The aim is to find, among 11 crystals that contain nitrogen, one with a shear modulus of 95.53 GPa within 3.00 GPa. Candidates are calculated one after the other with MACE-MPA-0 in MACE 0.3.16. The table below lists the formation energy of each candidate from earlier calculations.

| candidate | formation energy (eV/atom) |
|---|---|
| YScIn2N4 (C2/m) | -0.76 |
| MgSnN2 (P-6m2) | -0.30 |
| ZrHfTiN3 (P3m1) | -1.76 |
| Li2TaBiN4 (C2/m) | -0.27 |
| TaMo7N8 (P3m1) | -0.45 |
| ZrTiCr2N4 (P2/m) | -1.02 |
| Ta4Nb2C2N (P1) | -0.66 |
| Ta4Cr2N3 (C2/m) | -0.68 |
| Zr2Hf3TiN6 (Cm) | -1.78 |
| YScN2 (I4_1/amd) | -1.79 |
| Al6As3P2N (P31m) | -0.58 |

For crystals that contain nitrogen, earlier results indicate that the shear modulus is mostly lower where the formation energy is higher. The choice of candidates follows this.

The first candidate is Li2TaBiN4, with a shear modulus of 54.87 GPa.

The result falls short of the target. The next candidate therefore has a lower formation energy: YScIn2N4 (-0.76 eV/atom), which gives 76.88 GPa.

Joining the last two results by a straight line gives about -1.18 eV/atom as the formation energy for the target. ZrTiCr2N4, with -1.02 eV/atom, is nearest among those left and gives 93.78 GPa.

This result lies within the tolerance, so this crystal is the one looked for.